Sought is the isotropic strain that brings the minimum direct gap of GaP (zinc blende) to 2.07 eV, to within 0.03 eV, as calculated with PBE in the unnamed code. The setting must be one of -2.5, -2, -1, -0.5 and 0 %, as no other runs are possible.

A first calculation at 0 % yields 1.58 eV.

Result of the first run: too low, at an extreme setting. That leaves the settings on one side only. Next: -1 %, which gives 1.83 eV.

Drawing a straight line through the last two results puts the target at about -1.96 %, so -2 % is run next and gives 2.08 eV.

That result is close enough to the target of 2.07 eV, and the search stops after three runs.